Calculations with PBEsol in GPAW 26.7.0 are used to find, among 14 films that contain sodium, a crystal whose electron affinity equals 2.218 eV to within 0.100 eV. Only one candidate is calculated at a time. The band gap of each candidate, known from earlier calculations, is listed in the following table.

```
candidate           crystal structure                     film  band gap (eV)
NaCuSe(100)                    P4/nmm                    6.0 Å           0.35
K3Na2Bi5S10(11-20)                  –  10 Å, Na at the surface           1.07
Na2Li2TeSe(11-20)                 R3m                   11.8 Å           2.24
NaScO2(11-20)                    R-3m                    7.9 Å           2.97
NaNbO3(11-20)                     R3c                    5.5 Å           3.32
NaZnP(100)                     P4/nmm                   12.0 Å           0.76
NaS(11-20)                   P6_3/mmc                    4.5 Å           1.74
NaCl(001)                           –  14 Å, Na at the surface           5.02
NaLaO2(11-20)                    R-3m                    5.5 Å           1.85
NaSbTe2(11-20)                   R-3m                   10.9 Å           0.54
KNa2Cl3(010)                     Immm                   11.8 Å           4.96
Na2CdSnSe4(010)                  C2/m                    4.0 Å           2.08
Na4H3F(110)                    P4/mmm                    4.7 Å           3.25
NaLi2H3(10-10)                  P-3m1                   13.1 Å           2.75
```

Earlier results for films that contain sodium show that those with a larger band gap mostly have a smaller electron affinity. This was used to guide the choice of candidates.

1. The first candidate is NaLi2H3(10-10), for which an electron affinity of 1.309 eV is obtained.
2. This result is too low, so a crystal with a smaller band gap is taken next: NaS(11-20), with a band gap of 1.74 eV. It gives 1.993 eV.
3. A straight line through the last two results places the target at a band gap of about 1.41 eV. Of the remaining candidates, K3Na2Bi5S10(11-20) (1.07 eV) comes closest and gives 3.725 eV.

The search was concluded without a match. The band gap required to reach 2.218 eV was estimated from the preceding results and the guiding rule to lie between 1.07 eV and 1.74 eV, but none of the untried candidates has a value in that range. The nearest value, 1.993 eV, was found for NaS(11-20).